# Which thickness of a film with (100) faces gives TiWO5 (Pmn2_1) the minimum direct gap we want

So for TiWO5 (Pmn2_1), we're looking for the thickness of a film with (100) faces where the minimum direct gap comes out at 2.83 eV, within 0.04 eV. The runs are r2SCAN, done in the unnamed plane-wave code. Before these runs, the structures had already been relaxed, using PBE. Runs are possible at 3.8, 5.7, 7.6 and 9.5 Å. That's the full list.

First run: 7.6 Å. Result: 2.71 eV. That's too low. One run doesn't tell us which way to go. So we try 9.5 Å next. It gives 1.92 eV. Wrong direction. We turn around and try 3.8 Å. Result: 3.06 eV. Between 3.8 Å and 7.6 Å the value crosses the target. So 5.7 Å is next. It comes out at 2.82 eV. Close enough to 2.83 eV. We can stop.